## Choosing one of the sheets that contain nitrogen by its density of states near the Fermi level

My aim was to find a crystal among 13 sheets that contain nitrogen with a density of states near the Fermi level of 0.36 states/eV per atom, allowing a deviation of 0.02 states/eV per atom. Each candidate was calculated separately with PBE+D3(BJ) in VASP 6.6.1. From earlier calculations, I already knew the mean nearest-neighbour distance of each candidate. These values are listed here:

| candidate | form | mean nearest-neighbour distance (Å) |
|---|---|---|
| NbBrN | turned 180°, Br over N | 2.279 |
| NbWI2N2 | 2 layers | 2.309 |
| NbWN2Cl2 | 2 layers | 2.184 |
| InPN2 | single layer | 1.809 |
| NiBBiN | 2 layers | 1.886 |
| TaIN | 2 layers | 2.358 |
| NbIN | single layer | 2.351 |
| MgSe3N | 2 layers | 2.048 |
| Bi3N4 | parallel, N over a deeper N | 2.314 |
| ZrTiTe2N | 3 layers | 2.476 |
| HfPbPN | 2 layers | 2.432 |
| VSbN2Cl2 | single layer | 2.243 |
| Y2BBr2N | single layer | 2.192 |

Since earlier results for sheets that contain nitrogen show that a larger mean nearest-neighbour distance mostly means a higher density of states near the Fermi level, I used the mean nearest-neighbour distance to decide where to look next.

The first candidate I calculated was NbWI2N2, and its density of states near the Fermi level came out as 0.40 states/eV per atom.

Since the result was above the target, I moved to a smaller mean nearest-neighbour distance and tried VSbN2Cl2 (2.243 Å), which gave 0.41 states/eV per atom.

With VSbN2Cl2, the search moved away from the target instead of closer, so the mean nearest-neighbour distance is not all that counts. I still went on with the search. Because the result was too high, I looked for a smaller mean nearest-neighbour distance and chose Y2BBr2N at 2.192 Å. I got 0.34 states/eV per atom.

This crystal is the one I was looking for, so the search ended there.